Our goal is a volume per atom of 20.62 Å³, within 0.70 Å³, among 13 crystals of space group I-42m. We compute the volume per atom of one candidate after another with PBEsol in GPAW 26.7.0. For each candidate, the table gives the known mean atomic mass.

```
candidate,mean atomic mass (u)
LaSn2O6,52
KScHf2O6,54
KYSn2O6,46
HfZnCu2S4,62
VCu3O4,38
Zn2InAgTe4,108
Hf3TiS8,70
BaAg2GeS4,69
K2AlInTe4,91
K2GaInSe4,72
NiSi3P4,33
Ga3AlAs4,67
In4As3P,89
```

For crystals of space group I-42m, earlier results link a higher mean atomic mass to a larger volume per atom in most cases. We let this steer the search. The first candidate is Hf3TiS8. It gives 19.60 Å³. That is too low, so we turn to a crystal with a higher mean atomic mass: In4As3P, with 89 u. It gives 27.34 Å³. Linear estimate: a mean atomic mass of about 73 u. Among the remaining crystals, K2GaInSe4 (72 u) comes nearest, and its result is 26.57 Å³. With a target of 20.62 Å³, the results and the search rule bound the mean atomic mass below by 70 u and above by 72 u. No untried candidate lies within these bounds, so the search stops after three runs without a result. The closest result is that of Hf3TiS8, 19.60 Å³.